Looking for a target Young's modulus among crystals of four elements

Goal: among 12 crystals of four elements, find one whose Young's modulus is 276.3 GPa, allowing 10.0 GPa either way. We run PET-OMAD-S in UPET 0.3.1 for one candidate at a time.

From previous calculations, we already know the formation energy of every candidate. They are listed below.

```
candidate	structure	formation energy (eV/atom)
CdHg5Te3S3	P3m1	-0.1630
Ti3VC2N2	R-3m	-1.3788
Al2InAsN2	I-4m2	-0.4277
Hf3Ti2TaN6	C2/m	-1.7975
MgHg3Se2S2	Cm	-0.4520
HfTiSi4N8	Pm	-1.2309
BaSrCa2Sn2	Pmn2_1	-0.7091
BaSr3Li4P4	C2/m	-0.9794
TaWMoP3	P-6	-0.7658
YSc2In2N5	Amm2	-1.0841
ZnGa4As4S	R3m	-0.3937
Zn3Cd2SeS4	R3m	-0.6990
```

Among crystals of four elements, a higher formation energy has mostly gone together with a lower Young's modulus in earlier results, which helps guide the choice here.

The first candidate is Al2InAsN2, and its Young's modulus comes out as 120.1 GPa. That is too low. The next candidate, YSc2In2N5, has a lower formation energy (-1.0841 eV/atom) and gives 275.8 GPa. This crystal meets the target of 276.3 GPa within the tolerance, and the search ends.